**Dependence of the uniaxial stress of MnSe (NiAs type) on strain along [1-100] under uniaxial stress**

The strain along [1-100] under uniaxial stress at which the uniaxial stress of MnSe (NiAs type) reaches −0.67 GPa, within 0.07 GPa, is determined from PBE calculations performed with VASP 6.6.1. No settings other than -1, -0.5, +0.5 and +1 % were available for the calculations.

An initial run at −0.5 % yields −0.37 GPa. The current value was too high. Given that more stretching needs more tensile stress, a run at −1 % was carried out, and −0.71 GPa was found. The result falls within the tolerance, and the search was terminated at this point. An interpolated setting of about −0.941 % is obtained for a value of exactly −0.67 GPa.